We searched 11 crystals that contain tellurium for a density of 3.146 g/cm³ within 0.200 g/cm³, running PBEsol in GPAW on one candidate at a time. The mean atomic mass was already known for each candidate and is listed below.

<table>
<tr><th>candidate</th><th>structure</th><th>mean atomic mass (u)</th></tr>
<tr><td>LiGaTeS</td><td>Aem2</td><td>59.08</td></tr>
<tr><td>InGeSbTe4</td><td>I-4m2</td><td>117.09</td></tr>
<tr><td>Ba2CuTeSe6</td><td>I4/m</td><td>93.96</td></tr>
<tr><td>Sn4TeSe2S5</td><td>Cm</td><td>76.72</td></tr>
<tr><td>In2GeTe2S2</td><td>Imm2</td><td>88.80</td></tr>
<tr><td>Cu2Pt2Te3S</td><td>I4/mmm</td><td>116.51</td></tr>
<tr><td>Zn4TeSe2S</td><td>Cm</td><td>72.39</td></tr>
<tr><td>PdPt2Te6</td><td>R-3</td><td>140.24</td></tr>
<tr><td>Fe2TeSe</td><td>Pmmn</td><td>79.57</td></tr>
<tr><td>Al2TeS2</td><td>I4_1md</td><td>49.14</td></tr>
<tr><td>NaGa2AgTe4</td><td>I-4</td><td>97.59</td></tr>
</table>

For crystals that contain tellurium, a higher mean atomic mass had mostly come with a higher density in earlier results, so the search followed that trend.

First, PdPt2Te6 was calculated and gave 9.711 g/cm³. Too high: the next choice was LiGaTeS, whose mean atomic mass was lower at 59.08 u. The result was 3.993 g/cm³. The value exceeded the target, so we moved to a lower mean atomic mass and took Al2TeS2 (49.14 u), which gave 3.277 g/cm³. With this result the crystal was identified, and the search was complete.